The question was at which strain along [111] under uniaxial stress the mean nearest-neighbour distance of HfN (rock salt) reaches 2.250 Å, within 0.001 Å. I answered it with WC calculations in SIESTA 5.4.2. The setup allows runs at -1.2, 0, +1.2 and +2.4 %, but not at any other setting.

I started at 0 %, which gave 2.254 Å. With the current value too high, and given that stretching a crystal usually moves its atoms apart, the sensible next step was −1.2 %. It produced 2.250 Å. Since that falls inside the tolerance, no further runs were needed. In total it took two runs.